This section looks for the share of Cs replaced by Rb that brings the maximum zone-centre vibration frequency of Cs2LiInCl6 (R-3m) to 289.2 cm⁻¹ within 1.0 cm⁻¹. Each run is a SevenNet-0 calculation in SevenNet 0.13.0. The available settings are 25, 50, 75 and 100 %. Nothing in between can be computed.

The first run, at 75 %, gives 298.1 cm⁻¹.

We are above the target and do not yet know which way to go, so we also run at 50 %. That gives 289.5 cm⁻¹. This is within the tolerance of the target, so the search stops here.